Searching crystals of space group R3m that contain phosphorus for a chosen minimum optical phonon frequency

We ask which of 9 crystals of space group R3m that contain phosphorus has a minimum optical phonon frequency of 28.47 cm⁻¹, within 2.00 cm⁻¹. The minimum optical phonon frequency is calculated with PBE+D4 in CP2K 2026.2, one candidate at a time. Earlier calculations provide the volume per atom for all of the candidates, summarised in the table that follows.

```
candidate  volume per atom (Å³)
GaBP2                      15.6
Hg2PBr                     30.1
Al2AsP                     21.5
AlGaSbP                    24.2
TlAuP2                     24.0
AlTlP2                     23.6
GaTlP2                     23.8
In5As4P                    28.2
InTlP2                     26.8
```

For crystals of space group R3m that contain phosphorus, earlier results indicate that the minimum optical phonon frequency is mostly lower where the volume per atom is larger. This relation helps in choosing which candidate to try.

1. A first calculation on Hg2PBr yields 15.54 cm⁻¹.
2. That falls short of the target, which points to a smaller volume per atom. The next candidate is In5As4P (28.2 Å³), and it yields 27.96 cm⁻¹.

This crystal is therefore the one being looked for, and the search stops.